# Screening crystals that contain platinum for a wanted value of the density of states near the Fermi level

Out of 9 crystals that contain platinum we seek one whose density of states near the Fermi level is 0.747 states/eV per atom to within 0.020 states/eV per atom, computing the density of states near the Fermi level for one candidate at a time with PW91 in Quantum ESPRESSO 7.5.

The following table lists the candidates with their mean atomic mass, which is known beforehand.

```
candidate	structure	mean atomic mass (u)
PtGe	P2_13	133.9
InPt	CsCl type	154.9
CaPt5	P6/mmm	169.2
PtSi	P2_13	111.6
AuPt	CsCl type	196.0
Pt3Sn	Cu3Au type	176.0
AuPt	WC type	196.0
AlPt	P2_13	111.0
CuPt3	Pmmm	162.2
```

The choice of candidates is guided by a trend seen in earlier results for crystals that contain platinum: where the mean atomic mass is higher, the density of states near the Fermi level is mostly higher as well.

Starting with CaPt5, the calculated density of states near the Fermi level is 0.609 states/eV per atom.

The value is too low. We move to a higher mean atomic mass and take Pt3Sn (176.0 u), which gives 0.297 states/eV per atom.

This runs against the rule of thumb: the result for Pt3Sn lies further from the target. The mean atomic mass is therefore not the only thing that matters, and the search proceeds. Since the value is too low, the next crystal should have a higher mean atomic mass. The choice is AuPt (CsCl type), at 196.0 u, and it yields 0.758 states/eV per atom.

The deviation is within the tolerance. The crystal sought has therefore been found after three runs.